**Density of CdSe (zinc blende) as a function of share of Se replaced by S**

This section finds the share of Se replaced by S giving CdSe (zinc blende) a density of 5.629 g/cm³, within 0.040 g/cm³, using PBE+D3 calculations in GPAW. No runs are provided outside the set 0, 25, 50, 75 and 100 %.

A first calculation at 25 % gives 5.431 g/cm³. This is too low. A single run does not show which direction raises the value, so a second run is made at 0 %. It gives 5.605 g/cm³. This is within the tolerance, and the search ends.